Using PBEsol in VASP, I search for the share of N replaced by O at which the lattice parameter a of MgSnN2 (P3m1) equals 3.457 Å, within 0.004 Å. I can only run the calculation at the following settings: 0, 5.56, 12.5 and 25 %.

The first run, at 25 %, gives 3.497 Å. Since I began at an extreme setting and the value was too high, every remaining candidate lies on one side of it. I therefore move to 5.56 % and obtain 3.438 Å. From the last two runs, a straight line suggests about 11.8 %. I take 12.5 %, the nearest available setting, which gives 3.459 Å. This result lies within the tolerance of the target value, so no further run is needed.